# Selecting one of the crystals of four elements by its volume per atom

The search looks among 12 crystals of four elements for one with a volume per atom of 31.24 Å³, to within 0.80 Å³. Candidates are calculated one after the other with PBEsol in GPAW 26.7.0. The table below gives the mean atomic mass of every candidate, which is known in advance.

```
candidate    structure  mean atomic mass (u)
NaGaTeSe          P4mm                  74.8
Zn2CdHgTe4          Cm                 119.3
Ba2ZrPbO6       P4/mmm                  66.9
Cs2LiBiCl6      P4/mmm                  69.4
CoRuSiGe          P4mm                  65.2
Nb2WCN2           P3m1                  68.3
Cs2MnTlCl6       Fm-3m                  73.8
CuAgPdSn        Pmn2_1                  99.1
ZrTi2Pb3O9          Pm                  63.5
NaLiHgTe2        P-4m2                  97.1
MgZn5Te3Se3       P3m1                  80.9
YAlInN3           Imm2                  45.5
```

Among crystals of four elements, a higher mean atomic mass has mostly gone with a larger volume per atom in earlier results, and the search uses this as a guide.

1. First, YAlInN3 is calculated. Its volume per atom is 11.81 Å³.
2. Too low, so NaLiHgTe2 is tried next, with a higher mean atomic mass of 97.1 u. Its result is 30.10 Å³.
3. A straight line through the last two results puts the target at a mean atomic mass of about 100.3 u. Among the crystals left, CuAgPdSn comes nearest, at 99.1 u, and gives 15.88 Å³.
4. This step, to CuAgPdSn, went against the rule of thumb and away from the target. The mean atomic mass is therefore not everything, and the search continues. Since the value is too low, the search turns to a higher mean atomic mass, choosing Zn2CdHgTe4 (119.3 u). It gives 30.80 Å³.

Since the value is within the tolerance, this crystal is the answer, and no further crystals need to be checked.